Biaxial strain in the (110) plane needed for HfTiO4 (P-42_1m) to reach a target band gap

For HfTiO4 (P-42_1m), the biaxial strain in the (110) plane was sought at which the band gap equalled 2.390 eV to within 0.007 eV. All runs used PBE in Quantum ESPRESSO 7.5. Only the settings -2.4, -1.6, -0.8 and 0 % were available for runs.

A first calculation at 0 % returned 2.294 eV.
The search started from an end setting, where the value was found to be too low. This left settings on one side only. -0.8 % followed and yielded 2.341 eV.
A straight line through the last two runs reached the target at about -1.63 %. The nearest available setting was -1.6 %, which gave 2.389 eV.
The result met the target of 2.390 eV within the tolerance, so no further runs were made.